LiSb3O8 (P2_1/c): setting the mean nearest-neighbour distance by changing the pressure

At which pressure does the mean nearest-neighbour distance of LiSb3O8 (P2_1/c) reach 1.9987 Å, within 0.0010 Å? Calculations with PET-OMat-S in UPET answer this. Only the values 0, 3, 6 and 9 GPa can be sampled in the calculations.

The search begins at 6 GPa, which gives 1.9826 Å. The value so far is too low. We know that pressure usually brings the atoms closer together. The next run therefore used 3 GPa. It gave 1.9904 Å.

A straight line through the last two runs reaches the target at about −0.2 GPa. The nearest available setting is 0 GPa, which gives 1.9982 Å. The value is within the tolerance. No further runs are needed. The search took three runs.